The question was which of 12 crystals of space group I-4 has a maximum zone-centre phonon frequency without LO shift of 799.0 cm⁻¹, to within 10.0 cm⁻¹. I calculated the maximum zone-centre phonon frequency without LO shift for one candidate at a time with PET-OMAD-S in UPET.

The table below lists each candidate together with its mean atomic mass, known beforehand.

| candidate | mean atomic mass (u) |
|---|---|
| HfSnSe4 | 102 |
| Li2AlGaSe4 | 53 |
| In2CdTe4 | 122 |
| Ga2CdTe4 | 109 |
| In2CdS4 | 67 |
| LiIn2AgTe4 | 107 |
| Ga2HgSe4 | 94 |
| GaIn2SbAs4 | 90 |
| Cu2GeSnP4 | 55 |
| GaCu2BTe4 | 90 |
| ZrSiGe2N4 | 40 |
| In2CdSe4 | 94 |

Past results for crystals of space group I-4 show the mean atomic mass and maximum zone-centre phonon frequency without LO shift moving in opposite directions for the most part, with a higher mean atomic mass generally meaning a lower maximum zone-centre phonon frequency without LO shift. That shaped the order of the search.

The search began with Ga2CdTe4, giving 216.3 cm⁻¹.

Too low, so I moved to a crystal with a lower mean atomic mass, namely ZrSiGe2N4 (40 u), which gave 802.1 cm⁻¹.

So this is the crystal in question, and the search ended after two runs.